We have 12 crystals of space group P4mm, and we want the one whose Debye temperature comes to 99 K, give or take 10 K. Each candidate gets its own PET-OMAD-S calculation in UPET.

From earlier calculations, we already know the mean nearest-neighbour distance of each candidate:

| candidate | mean nearest-neighbour distance (Å) |
|---|---|
| ScAl2InN4 | 2.0129 |
| Mg3Ag13 | 2.8654 |
| Al3NiPtRh | 2.5439 |
| Hf3WCN3 | 2.1751 |
| InAuSn2 | 3.0542 |
| Cu3Se2 | 2.4255 |
| ReMoO6 | 1.8566 |
| Al3NiIrRu | 2.5300 |
| Ta2CuRu | 2.6349 |
| YMg2AsC | 2.3644 |
| Al3PtRhIr | 2.5928 |
| PbTiO3 | 1.9951 |

Among crystals of space group P4mm, earlier results show that a larger mean nearest-neighbour distance mostly comes with a lower Debye temperature. This guides which candidate we try next. The first candidate is PbTiO3, which gives 329 K. The result exceeds the target, so a larger mean nearest-neighbour distance is needed. Al3PtRhIr has 2.5928 Å and gives 355 K. That went the wrong way: Al3PtRhIr took us away from the target. The mean nearest-neighbour distance is only a rough guide. To bring the value down I go to a larger mean nearest-neighbour distance: InAuSn2 at 3.0542 Å gives 93 K. That matches the target of 99 K, and we can stop after three runs.